For Ba2SrTi3O9 (Cmmm), we look for the strain along [100] under uniaxial stress at which the volume per atom equals 12.62 Å³ within 0.02 Å³. Each run uses rigid-ion Morse in LAMMPS 22 Jul 2025. The calculations cover only the settings -2.4, -1.2, 0, +1.2 and +2.4 %.

At +2.4 %, the starting point, the calculation yields 12.73 Å³.
So far the value is too high. Given that stretching a crystal usually gives it more volume, the search turns to 0 %, where the calculation yields 12.57 Å³.
A linear estimate from the last two runs places the target near +0.7 %. We run at +1.2 %, the closest available setting, and obtain 12.65 Å³.
The settings 0 % and +1.2 % are neighbours, and the target 12.62 Å³ lies between their results, yet neither result falls within the tolerance. The closer of the two is +1.2 %, with 12.65 Å³. A straight line between the two results reaches the target at about +0.7 %.